Using GFN1-xTB in tblite, we work through 9 crystals of space group I-4 that contain phosphorus, one at a time, in search of an elastic constant C11 of 107.17 GPa within 0.80 GPa. The following table shows the mean nearest-neighbour distance of each candidate, taken from earlier calculations.

| candidate | mean nearest-neighbour distance (Å) |
|---|---|
| Al5AsP4 | 2.3958 |
| Al5SbP4 | 2.3948 |
| Al4GaP5 | 2.4048 |
| In5SbP4 | 2.6033 |
| In5As4P | 2.6059 |
| In5AsP4 | 2.5879 |
| Al4GaAs4P | 2.3986 |
| Ga4InAs4P | 2.4643 |
| Ga5As4P | 2.4715 |

Earlier results for crystals of space group I-4 that contain phosphorus show that those with a larger mean nearest-neighbour distance mostly have a lower elastic constant C11. This guides the choice of candidates. We calculate Al4GaP5 first and obtain 105.53 GPa. We continue with Al5SbP4, whose mean nearest-neighbour distance is smaller at 2.3948 Å, because the last result is too low. This yields 106.66 GPa. The result matches the target within the tolerance, which identifies this crystal as the one sought.